The formation energy of InNi2Ag (P-6m2) should come to 0.0933 eV/atom, within 0.0007 eV/atom. The share of Ag replaced by Cu that achieves this is sought with PET-OMat-S in UPET. The available settings are 0, 33.3, 66.7 and 100 %, and nothing in between can be run.

A first calculation at 66.7 % returns 0.0914 eV/atom. The value falls short of the target. To find the direction, a second run is made at 0 %. Result: 0.0769 eV/atom.

That moved away from the target. On the other side, at 100 %, the value is 0.0931 eV/atom. Close enough to 0.0933 eV/atom. The search stops after three runs.